This memo describes a search for the biaxial strain in the (001) plane at which LaLuAl2O6 (I-42m) has a volume per atom of 10.311 Å³, within 0.030 Å³. Each run is a calculation with SevenNet-l3i5 in SevenNet. Only the settings -2, -1, 0, +1 and +2 % can be used for the calculations.

At 0 %, the first calculation gives 10.576 Å³. The value so far is too high. Since stretching a crystal usually gives it more volume, the next run moves to -2 %, which gives 10.321 Å³. That is within the accepted range of the target, so the search finishes here.